Finding the pressure that gives SnTe (CsCl type) a chosen mean nearest-neighbour distance

We want the mean nearest-neighbour distance of SnTe (CsCl type) at 3.318 Å, within 0.007 Å. Calculations with r2SCAN in VASP tell us which pressure achieves this. Here the calculation accepts only a few settings, namely 0, 2, 4 and 8 GPa.

We start with 0 GPa and obtain 3.363 Å. The last value is too high, and pressure usually brings the atoms closer together. So we step to 2 GPa, where the calculation returns 3.316 Å.

We are now within the tolerance, so no further run is needed. The search takes two runs in total. Exactly 3.318 Å corresponds, by interpolation between the runs, to about 1.91 GPa.